Finding the biaxial strain in the (100) plane at which BaCaTiO4 (I4mm) reaches a wanted density

For BaCaTiO4 (I4mm), we ask which biaxial strain in the (100) plane gives a density of 4.73 g/cm³, with a tolerance of 0.01 g/cm³, and answer it with MACE-MPA-0 runs in MACE. Runs can be performed at -0.8, 0, +0.8 and +1.6 %, but not at any intermediate setting.

Our first run is at 0 % and gives 4.78 g/cm³. So far the value is too high. We know that stretching a crystal usually lowers its density, so the search continues with +0.8 % and obtains 4.73 g/cm³. That result meets the target of 4.73 g/cm³ within the tolerance, and we stop after two runs.